My goal was a density of 5.67 g/cm³ for Mg2ZnCdSe4 (P4/mmm), within 0.01 g/cm³, by adjusting the biaxial strain in the (110) plane. I did the calculations in the unnamed plane-wave code at the PBEsol level. Any run I do has to be at one of -2.25, -1.5, -0.75 and 0 %, as no other settings are possible.

At 0 %, the first result was 5.51 g/cm³. The last result was too low, and since stretching a crystal usually lowers its density, -0.75 % was the sensible next setting. That run gave 5.57 g/cm³. A linear estimate from the two latest runs gives about -2.00 %. The nearest available setting is -2.25 %, and there the result was 5.67 g/cm³. This meets the target of 5.67 g/cm³ within the tolerance, and I ended the search after three runs.